Which of these 16 crystals that contain indium has an effective hole mass of 1.21 mₑ, within 0.05 mₑ? We calculate the effective hole mass for one candidate at a time, using r2SCAN in VASP 6.6.1. Earlier calculations give us the minimum direct gap of every candidate, listed here:

```
candidate,structure,minimum direct gap (eV)
InSiP,R3m,1.15
In2HgTe4,I-4,0.95
AlInB2N4,Pm,1.29
In4As3P,Cm,0.34
AlInSbP,P-4m2,0.53
MgIn4HgS8,F-43m,1.53
LiInC,P6_3/mmc,0.35
MgZn2GaInO6,Pm,1.38
In2CdS4,spinel,1.87
InAlN2,Cm,1.61
Ga2InAs3,I-4m2,0.47
InF,rock salt,1.11
KLi2InF6,Fm-3m,5.42
Al2GaInP4,Pm,1.84
AlGa2In3Sb6,Cm,0.30
AlInCdTe4,I-4,1.81
```

Earlier results tell us something useful about crystals that contain indium: when the minimum direct gap is larger, the effective hole mass is mostly larger as well. This guides which candidate we pick.

We begin with InAlN2, and the result is 1.39 mₑ. To bring the value down, we go to a crystal with a smaller minimum direct gap: AlInB2N4, at 1.29 eV. This gives 0.64 mₑ. With a straight line through the last two results, the target should be at a minimum direct gap of about 1.53 eV. Nearest to that among the rest is MgIn4HgS8, at 1.53 eV, which gives 1.20 mₑ. This crystal matches the target of 1.21 mₑ, so we are done after three runs.